### Search among crystals that contain sulfur for a target Fermi velocity

We require a crystal, from 12 crystals that contain sulfur, whose Fermi velocity is 5.5 ×10⁵ m/s (tolerance 0.1 ×10⁵ m/s). Each candidate is calculated in turn with the unnamed plane-wave code at the PBEsol level. Known values of mean atomic mass for the candidates are as follows.

```
candidate  structure  mean atomic mass (u)
VS         NiAs type                 41.50
MoS3       ReO3 type                 48.03
SnSF2         P4/mmm                 47.19
CdPbTeS         Pmm2                119.82
VS           WC type                 41.50
ZnHgTeS       P4/mmm                106.41
HgPbTeS       P4/mmm                141.86
WS3        ReO3 type                 70.00
Hg2TeS        P4/mmm                140.21
TaInS2         P-6m2                 89.97
TiAgS2         P-3m1                 54.96
NbS          WC type                 62.48
```

Past results for crystals that contain sulfur suggest that a higher mean atomic mass mostly means a higher Fermi velocity, and this is used to guide the search. The first candidate is SnSF2, with a Fermi velocity of 1.7 ×10⁵ m/s. This is below the target, so a crystal with a higher mean atomic mass was chosen next: CdPbTeS, whose mean atomic mass is 119.82 u. It gives 5.7 ×10⁵ m/s. The last two results, joined by a straight line, point to a mean atomic mass of about 116.19 u. ZnHgTeS, with 106.41 u, is the closest remaining candidate and gives 8.3 ×10⁵ m/s. The result for ZnHgTeS does not follow the trend with mean atomic mass, so the mean atomic mass is clearly not all that counts. Being too high, this points towards a lower mean atomic mass. The candidate MoS3, with a mean atomic mass of 48.03 u, gives 5.5 ×10⁵ m/s. That matches the target of 5.5 ×10⁵ m/s, so this is the crystal being looked for.